# Finding the strain along [0001] under uniaxial stress that gives Cd5Te2Se2S (R3m) the wanted transverse strain

To find the strain along [0001] under uniaxial stress that brings the transverse strain of Cd5Te2Se2S (R3m) to 0.35 %, within a tolerance of 0.03 %, a sequence of SevenNet-0 calculations was run with SevenNet. In practice this question can only be addressed at -1, -0.5, +0.5 and +1 %, since these are the only settings at which runs are possible.

A calculation at +0.5 % provides the starting value of -0.17 %. The result so far was too low, and since a crystal that is stretched in one direction usually shrinks across it, the next run used -0.5 %, which gave 0.17 %.

A linear estimate based on the two latest runs gives roughly -1.03 %, and the calculation at the closest available setting, -1 %, returns 0.35 %. With 0.35 % at -1 %, the target of 0.35 % is met after three runs.

Taken together, these calculations are summarized below in the order in which they were made.

```
strain (%)  transverse strain (%)
0.5                         -0.17
-0.5                         0.17
-1                           0.35
```